## Searching crystals of space group P-6m2 that contain carbon for a chosen density of states near the Fermi level

Here the task was to find, among 8 crystals of space group P-6m2 that contain carbon, a crystal with a density of states near the Fermi level of 0.849 states/eV per atom (tolerance 0.007 states/eV per atom). We worked through them one by one with rev-vdW-DF2 calculations in VASP. The table below gave the volume per atom for every candidate, taken from earlier calculations.

| candidate | volume per atom (Å³) |
|---|---|
| HfSiC2 | 13.06 |
| GePb2C | 26.23 |
| TiSiC2 | 11.44 |
| BeHg2SiC2 | 15.99 |
| BeAu2SiC2 | 13.21 |
| BeAg2SiC2 | 12.81 |
| BeCu2SiC2 | 10.60 |
| BeIn2SiC2 | 16.30 |

We relied on a trend from earlier results for crystals of space group P-6m2 that contain carbon: a larger volume per atom mostly came with a higher density of states near the Fermi level. Our first calculation was for BeCu2SiC2 and gave a density of states near the Fermi level of 0.229 states/eV per atom. The value was too low. Next came GePb2C, a crystal with a larger volume per atom (26.23 Å³), and it gave 0.845 states/eV per atom. That result met the target, and we were done after two runs.